## Finding the biaxial strain in the (001) plane at which GaAlN2 (Pmn2_1) reaches a target band gap

To locate the biaxial strain in the (001) plane at which GaAlN2 (Pmn2_1) attains a band gap of 3.18 eV within 0.01 eV, we performed r2SCAN calculations in GPAW at several settings. The crystal structures were taken from an earlier relaxation with PBE. The setup permits computations at -0.8, 0, +0.8 and +1.6 %, and no further settings are included in the series.

Starting at 0 %, we obtain 3.37 eV.

Because the value is too high and the direction of the change is not yet known, a second calculation is carried out at +1.6 %, giving 3.18 eV. The result therefore agrees with the target of 3.18 eV within the tolerance, and no further runs are needed.